Finding the biaxial strain in the (0001) plane that gives GaInN2 (P3m1) its wanted volume per atom

Calculations with MACE-MPA-0 in MACE 0.3.16 tell us at which biaxial strain in the (0001) plane the volume per atom of GaInN2 (P3m1) equals 13.6 Å³ within 0.1 Å³. The available runs use -1.2, 0, +1.2 and +2.4 %, and nothing lies in between.

A first run at 0 % returns 13.8 Å³. The current result is too high. Since stretching a crystal usually gives it more volume, the next run moves to -1.2 %, which gives 13.6 Å³. With 13.6 Å³ at -1.2 %, the result lies close enough to 13.6 Å³, and the search ends after two runs.